Which biaxial strain in the (001) plane brings the band gap of SiO2 (I-42d) to 5.736 eV, within 0.005 eV, was established by successive PBEsol calculations with Quantum ESPRESSO. Only the settings 0, +0.75, +1.5 and +2.25 % can be examined, as the runs are restricted to these values.

The value obtained at 0 %, the starting point, is 5.835 eV. With the first run placed at one end of the range of settings and its result too high, the remaining candidates all lay on one side, and the following run, at +0.75 %, gave 5.803 eV. The straight line connecting the two latest results crosses the target at about +2.32 %, and the nearest available choice, +2.25 %, gives 5.735 eV. At +2.25 %, with 5.735 eV, the target of 5.736 eV is met after three runs in total.